## Finding the strain along [001] under uniaxial stress at which Ni5Pt (Pmmm) reaches a wanted density

For Ni5Pt (Pmmm), we ask which strain along [001] under uniaxial stress gives a density of 11.58 g/cm³, with a tolerance of 0.01 g/cm³, and answer it with PBE runs in VASP 6.6.1. Runs can be performed at -3, -2, -1 and 0 %, but not at any intermediate setting.

At 0 %, the first result is 11.46 g/cm³. So far the value is too low. We know that stretching a crystal usually lowers its density, so the search continues with -1 % and obtains 11.49 g/cm³.

Going further in the same direction, to -2 %, yields 11.54 g/cm³. By a linear estimate the target lies near -2.8 %. The nearest setting we can use is -3 %, which gives 11.58 g/cm³. This lies within the tolerance, which completes the search.